# Finding a band gap match among crystals of space group Pm

Goal: among 10 crystals of space group Pm, find one with a band gap of 2.019 eV, within 0.080 eV. Band gap is calculated one candidate at a time with PBEsol in ABINIT. For each candidate, formation energy is already known from earlier calculations:

| candidate | formation energy (eV/atom) |
|---|---|
| SiGeSn2O8 | −1.886 |
| Al2In2PN3 | −0.352 |
| In4TeSeS2 | −0.424 |
| Si2GeSn3N8 | −0.258 |
| GaInN2 | 0.037 |
| Lu3AlO6 | −3.171 |
| HfTiW2Si4 | −0.460 |
| Ca12AsP3N4 | −1.153 |
| GeSn5N8 | 0.174 |
| BaCaHf2O6 | −3.394 |

Guide for the selection: in earlier results for crystals of space group Pm, formation energies and band gaps mostly move in opposite directions.

The first crystal calculated is BaCaHf2O6, with a band gap of 3.484 eV.

This is too high, so a crystal with a higher formation energy comes next: SiGeSn2O8, whose formation energy is −1.886 eV/atom. It gives 1.465 eV.

Result too low. Next candidate Lu3AlO6, formation energy −3.171 eV/atom, lower than before. Result 1.994 eV.

This crystal meets the target within tolerance. The search stops here.